# On finding a specified band gap among crystals of three elements

The question is which of 14 crystals of three elements has a band gap of 1.65 eV, within 0.10 eV. The band gap is calculated for one candidate at a time with PBEsol in GPAW. Structural relaxation preceded the calculations and was carried out with HSE06. For all candidates the mean atomic mass is available in advance. It is listed below.

| candidate | mean atomic mass (u) |
|---|---|
| SnSiO4 (F-43m) | 35.13 |
| Sr2MgSb2 (Cmc2_1) | 88.61 |
| AlCuTe2 (P-4m2) | 86.43 |
| In2SeS4 (I4/m) | 62.41 |
| TiSiO4 (F-43m) | 23.32 |
| HfGeO4 (I4_1/a) | 52.52 |
| SiGeO4 (F-43m) | 27.45 |
| Be4SO3 (Imma) | 14.51 |
| Bi2TeO2 (I4/mmm) | 115.51 |
| Al3InP4 (Amm2) | 39.96 |
| AlAgSe2 (I-42d) | 73.20 |
| BeCN2 (I-42d) | 12.26 |
| CaTiO3 (I4/mcm) | 27.19 |
| B2SbAs (P-4m2) | 54.58 |

Earlier results for crystals of three elements show that those with a higher mean atomic mass mostly have a smaller band gap. This guides the choice of the next candidate.

1. The search begins with SiGeO4. Its band gap is 4.45 eV.
2. Since the value is too high, the search moves to a higher mean atomic mass and takes AlCuTe2 (86.43 u), which yields 0.62 eV.
3. By a linear estimate, the target corresponds to a mean atomic mass of about 70.57 u. The candidate nearest to this, AlAgSe2 at 73.20 u, yields 1.12 eV.
4. A linear estimate from the last two results puts the target near a mean atomic mass of 59.18 u. The closest remaining candidate is In2SeS4, with 62.41 u, which yields 1.60 eV.

Since this crystal matches the target of 1.65 eV, the search concludes with it.